## Finding the pressure at which SiC (Pnnm) has the desired mean nearest-neighbour distance

For SiC (Pnnm), the pressure is sought at which the mean nearest-neighbour distance equals 1.7121 Å to within 0.0020 Å. The calculations use PBEsol in ABINIT 10.8.3. Runs may be made at 0, 4, 8, 12 and 16 GPa. No other settings are possible.

The first run, at 16 GPa, gives 1.7047 Å. As pressure usually brings the atoms closer together, and the present result is too low, the setting 12 GPa lies on the appropriate side. Its run gives 1.7130 Å. Since this is within the tolerance, the search is closed, having taken two runs in total. By interpolation between the runs, the exact value of 1.7121 Å corresponds to about 12.43 GPa.